Adjusting biaxial strain in the (0001) plane to reach a target density in Al3InO6 (R3)

For Al3InO6 (R3), the biaxial strain in the (0001) plane is varied until the density comes to 5.18 g/cm³ within 0.01 g/cm³, with each run calculated by PBEsol in VASP 6.6.1. Runs are possible only at the following settings: -2, -1, 0, +1 and +2 %.

The first run, at 0 %, gives 5.11 g/cm³. At present the value is too low. Physics tells us that stretching a crystal usually lowers its density, so -2 % comes next. Its result is 5.25 g/cm³. Following a linear estimate from the last two results, the target lies near -1.0 %, so the next run is at -1 %. It gives 5.18 g/cm³. Being within the tolerance, this result concludes the search.